## Finding the biaxial strain in the (110) plane that gives RuSn2 (I4/mcm) a chosen volume per atom

The task is to find the biaxial strain in the (110) plane at which the volume per atom of RuSn2 (I4/mcm) reaches 19.722 Å³, within 0.050 Å³. Calculations with PBEsol in the unnamed plane-wave code answer it. The search is limited to -2, -1, 0, +1 and +2 %. Runs cannot be made at any other setting.

First run: at +1 %, the value is 19.465 Å³. So far the result is too low. Since stretching a crystal usually gives it more volume, the search moves to +2 %. That run gives 19.702 Å³. That is close enough to 19.722 Å³. No further runs are needed.